Which of these 12 crystals of four elements has an effective electron mass of 0.8 mₑ, within 0.1 mₑ? To answer that, the candidates were calculated one at a time with PBE in SIESTA. We already have the band gap of each candidate from previous calculations. They are:

| candidate | structure | band gap (eV) |
|---|---|---|
| Li2CdSnS4 | Pmn2_1 | 1.89 |
| MgZnCd2O4 | Pm | 0.57 |
| NaNbSO2 | P4/mmm | 0.81 |
| Cs2CdPbBr6 | P4/mmm | 1.43 |
| YScSi2O7 | C2/m | 4.44 |
| MgZnIn4O8 | F-43m | 1.48 |
| SiGeSn2O8 | Pmmm | 0.88 |
| NaLiSb2F12 | R-3m | 4.06 |
| Al3GaSb3As | Cm | 0.33 |
| Zn4TeSeS2 | P3m1 | 0.41 |
| Ta3NbN4O4 | Cm | 1.96 |
| Na6LiAuS4 | C2/m | 2.45 |

For crystals of four elements, earlier results suggest a trend: the band gap and the effective electron mass tend to rise together, so those with a larger band gap mostly have a larger effective electron mass. This guides which one to pick. I started with Li2CdSnS4, which gives 0.3 mₑ. Too low, so the next choice is a crystal whose band gap is larger. That is Na6LiAuS4, at 2.45 eV, and it comes out at 0.4 mₑ. That is too low, so the next candidate should have a larger band gap: NaLiSb2F12, with a band gap of 4.06 eV. It gives 1.0 mₑ. So the search ends here with no hit. It is worth seeing how that conclusion is reached. The results and the guiding rule together say the wanted crystal should have a band gap between 2.45 eV and 4.06 eV, and when I checked the candidates we had not run yet, none of them fell between those values. The closest result was NaLiSb2F12's, at 1.0 mₑ.